We calculate the lattice parameter c of B6PN5 (P-6m2) with rev-vdW-DF2 in VASP at several values of the pressure until it equals 19.1925 Å within 0.1000 Å. The available settings are 0, 2, 4 and 8 GPa, and no others.

A first run at 0 GPa yields 20.0604 Å. So far the value is too high, and pressure usually shortens the lattice parameters. This points to 2 GPa, giving 19.1443 Å.

This matches 19.1925 Å within the tolerance. The search ends after two runs. Exactly 19.1925 Å would need about 1.89 GPa, by interpolation between runs.